Suppose we need the mean nearest-neighbour distance of GaCuS2 (P3m1) to be 2.2509 Å, within 0.0020 Å. We find the biaxial strain in the (0001) plane that achieves this by calculating with PBE in CP2K at one setting after another. The calculations can only be run at the following settings: -4.5, -3, -1.5 and 0 %.

At 0 %, the starting point, the calculation yields 2.2782 Å. The result so far is too high. Since stretching a crystal usually moves its atoms apart, the next setting should lie on the side that corrects this, so we ran −1.5 %, which gave 2.2641 Å. Assuming the result changes linearly through the last two runs, the target lies at about −2.9 %. Using the nearest possible setting, −3 %, we obtain 2.2521 Å. The value is within the tolerance, which completes the search after three runs.

Here are the same runs again as a table, in the order in which they were made.

| strain (%) | mean nearest-neighbour distance (Å) |
|---|---|
| 0 | 2.2782 |
| −1.5 | 2.2641 |
| −3 | 2.2521 |